## Finding the biaxial strain in the (001) plane that gives Mg2ZnO3 (C2/m) a target minimum direct gap

Calculations with PBE+D3 in CP2K 2026.2 are used to find the biaxial strain in the (001) plane at which Mg2ZnO3 (C2/m) has a minimum direct gap of 3.14 eV, within 0.01 eV. These calculations start from structures relaxed with another method, PBEsol. The set of permitted settings is limited to -3, -2, -1 and 0 %.

A first calculation at 0 % gives 3.06 eV. Only settings on one side of the first run remain, since that run sat at the end of the range and fell below the target. Running -1 % gives 3.08 eV. The direction was right, the step too small. Continuing to -2 % gives 3.11 eV. The last two runs define a straight line that meets the target at about -3.0 %. The nearest possible setting, -3 %, yields 3.14 eV. The result matches the target 3.14 eV within the tolerance, so no further runs are needed.